The question is at which share of P replaced by As the lattice parameter b of MgP4 (P2_1/c) reaches 5.10 Å. A tolerance of 0.02 Å is allowed. Calculations with PET-OMat-S in UPET answer it. Only the following settings can be computed: 0, 12.5, 50, 75 and 100 %.

The search begins at 50 %. This gives 5.30 Å. Too high. A single run cannot show the direction. The next run is at 100 %. It yields 5.52 Å. A straight line through the last two runs reaches the target at about 5 %. The nearest available setting is 0 %. It gives 5.09 Å. This matches the target of 5.10 Å within the tolerance. The search ends after three runs.